This section follows a search for the strain along the line at right angles to a shortest lattice vector under uniaxial stress that gives NbMoS4 (single layer) a mean nearest-neighbour distance of 2.4328 Å, within 0.0005 Å, the mean nearest-neighbour distance being calculated with GFN1-xTB in tblite 0.8.0. It should be kept in mind that the available settings are restricted to -0.75, 0, +0.75 and +1.5 %, and no calculation can be performed between or beyond them.

The first run, at +0.75 %, gives 2.4356 Å.

It is known that stretching a crystal usually moves its atoms apart. With the current value too high, this fixes the side on which the search must continue, and the run with 0 % returned 2.4328 Å. This meets the target 2.4328 Å within the tolerance, which concludes the search after two runs.